### How the strain along [0001] under uniaxial stress changes the mean nearest-neighbour distance of GaB3Sb2As2 (P3m1)

Which strain along [0001] under uniaxial stress gives GaB3Sb2As2 (P3m1) a mean nearest-neighbour distance of 2.1835 Å? We accept any result within 0.0010 Å. To find out, we run PBEsol calculations in VASP 6.6.1. Only the following settings can be chosen for a run: -1.6, -0.8, 0, +0.8 and +1.6 %.

We begin at -0.8 %. The first run gives 2.1719 Å. The current value is too low. Here the physics helps, since stretching a crystal usually moves its atoms apart. The next setting is therefore 0 %. It gives 2.1775 Å. The last two runs define a straight line. That line hits the target near +0.86 %. We run at +0.8 %, the nearest setting, and obtain 2.1833 Å. We have hit the target within the tolerance. The search is over.